Target: a mean nearest-neighbour distance of 2.3058 Å (tolerance 0.0006 Å) for Ni3PtSi4 (Pm), to be reached by adjusting the strain along [001] under uniaxial stress. Method PET-OMAD-S, code UPET. No settings other than -2.4, -1.2, 0, +1.2 and +2.4 % can be run.

The search begins at 0 %, which gives 2.3031 Å. The current value is too low. Since stretching a crystal usually moves its atoms apart, the next run uses +1.2 %, which gives 2.3061 Å. This matches the target within tolerance. Two runs in total. By interpolation, the setting for exactly 2.3058 Å is about +1.08 %.